Finding the biaxial strain in the (001) plane that gives CsI (rock salt) a target density

Calculations with LAK in VASP are used to find out at which biaxial strain in the (001) plane the density of CsI (rock salt) equals 3.591 g/cm³, to within 0.020 g/cm³. Calculations are possible at -3, -1.5, 0, +1.5 and +3 %. Settings in between these values are not covered.

A first run is made at 0 %. It gives 3.695 g/cm³. The current result is too high. Since stretching a crystal usually lowers its density, the next setting is chosen on the side that corrects this, which is +3 %. It gives 3.503 g/cm³. A straight line through the last two runs reaches the target at about +1.6 %. The nearest available setting is +1.5 %, which gives 3.597 g/cm³. This result is within the tolerance, so the search ends here.